# Maximum zone-centre phonon frequency without LO shift across crystals that contain gold

Using LDA in VASP, candidates from 11 crystals that contain gold are calculated one after the other until one has a maximum zone-centre phonon frequency without LO shift within 8.00 cm⁻¹ of 174.06 cm⁻¹.

Previous calculations give these mean nearest-neighbour distances for the candidates.

| candidate | mean nearest-neighbour distance (Å) |
|---|---|
| BaAuTeF (P4/nmm) | 2.7170 |
| Au3Sn (P-6m2) | 2.8815 |
| AuSn2 (fluorite) | 2.8695 |
| AlAuO2 (R-3m) | 1.9510 |
| ZnAu (CsCl type) | 2.6862 |
| In2Au (antifluorite) | 2.8020 |
| MnAu (CsCl type) | 2.6768 |
| In2Au (CdI2 type) | 2.7872 |
| AuSn (NiAs type) | 2.7966 |
| Al2AgAu (Cmmm) | 2.6245 |
| AuHgPd2 (Heusler) | 2.7503 |

Among crystals that contain gold, a larger mean nearest-neighbour distance has mostly gone with a lower maximum zone-centre phonon frequency without LO shift in earlier results, so the choice is made with that in mind.

1. First candidate: In2Au (CdI2 type), with a maximum zone-centre phonon frequency without LO shift of 150.09 cm⁻¹.
2. With the value too low, AuHgPd2 comes next for its smaller mean nearest-neighbour distance of 2.7503 Å, and it gives 175.11 cm⁻¹.

This is the crystal we were looking for, so the search stops here.